Which pressure gives CoNi4Cu5 (P-6m2) a lattice parameter a of 2.4299 Å? A deviation of up to 0.0030 Å is accepted. The lattice parameter a is calculated with PBEsol in VASP 6.6.1. Runs are possible only at 0, 5, 10 and 20 GPa.

At 0 GPa, the result is 2.4657 Å. Current value: too high. Because pressure usually shortens the lattice parameters, we move to 10 GPa. Result: 2.4293 Å. This meets the target, 2.4299 Å, within the tolerance. The search took two runs. For exactly 2.4299 Å, interpolation suggests about 9.84 GPa.